Biaxial strain in the (001) plane as a control on the volume per atom of HfTiSi2O8 (I-4m2)

This section traces a search for the biaxial strain in the (001) plane at which the volume per atom of HfTiSi2O8 (I-4m2) equals 10.746 Å³, within 0.040 Å³, based on PBE calculations performed in VASP. It should be kept in mind that the calculations were restricted to -2.4, -1.2, 0, +1.2 and +2.4 %.

The first run, at 0 %, gives 10.502 Å³.
The current value is too low, and the physics offers a clear guide here: stretching a crystal usually gives it more volume. Following this, the search turns to +2.4 %, where the value is 10.849 Å³.
A straight line through the last two runs reaches the target at about +1.7 %. The nearest available setting is +1.2 %, which gives 10.670 Å³.
The settings +1.2 % and +2.4 % are neighbours in the available range, and the target of 10.746 Å³ lies between their results, yet neither result falls within the tolerance. The closest is +1.2 %, with 10.670 Å³. A straight line between the two results would reach the target at about +1.7 %.

For reference, all of these runs are collected in the following table in the order they were made.

| strain (%) | volume per atom (Å³) |
|---|---|
| 0 | 10.502 |
| 2.4 | 10.849 |
| 1.2 | 10.670 |